### Matching a target mean nearest-neighbour distance within crystals that contain ruthenium

Using PBEsol in VASP, we compute the mean nearest-neighbour distance of 14 crystals that contain ruthenium one by one until a candidate reaches 2.56 Å within 0.02 Å. All candidates come with a known mean atomic mass, given in the following table.

```
candidate	structure	mean atomic mass (u)
CdRuP2	R3m	69
VRuBi2O6	P4/mmm	67
ZrNbRu2Si2	Pm	74
NiRu2	P-3m1	87
VRu2N3	P-6	49
Co6PdRu	Pmm2	70
Ni3RuGe4	Pm	71
Al3CoNiRu	P4mm	50
Ni8PtRu3	C2/m	81
Al3CoRu2	P-3m1	57
La2FeRuSi2	P-4m2	82
TaCoRu2	P4/mmm	111
Al4PtRh2Ru	P4mm	76
AlCu2Ru	F-43m	64
```

In earlier results for crystals that contain ruthenium, crystals with a higher mean atomic mass mostly show a larger mean nearest-neighbour distance. The search relies on this trend.

We start with VRuBi2O6 and obtain a mean nearest-neighbour distance of 2.08 Å. To bring the value up, we move to TaCoRu2, which has a higher mean atomic mass (111 u). Its result is 2.67 Å. A lower mean atomic mass should lower the result, so we calculate NiRu2, with 87 u, and find 2.59 Å. A straight line through the last two results puts the target at a mean atomic mass of about 78 u. Of the remaining candidates, Al4PtRh2Ru comes closest (76 u) and gives 2.56 Å. The search ends with Al4PtRh2Ru, whose value of 2.56 Å matches 2.56 Å within the tolerance.